## Effect of biaxial strain in the (001) plane on the in-plane stress of Ti2SiGe (Pmmm)

This section determines the biaxial strain in the (001) plane at which Ti2SiGe (Pmmm) has an in-plane stress of −3.2 GPa, within 0.3 GPa, using PBE in SIESTA. Calculations can only be run at -1.5, -0.75, +0.75 and +1.5 %.

With the first setting, +1.5 %, the value is 3.1 GPa. So far the value is too high. Since more stretching needs more tensile stress, the next setting lies on the side that corrects this, and +0.75 % gives 1.6 GPa. Drawing a straight line through the last two results puts the target near −1.65 %, so the next run is at −1.5 %. It gives −3.4 GPa. That is close enough to −3.2 GPa, so the search stops after three runs.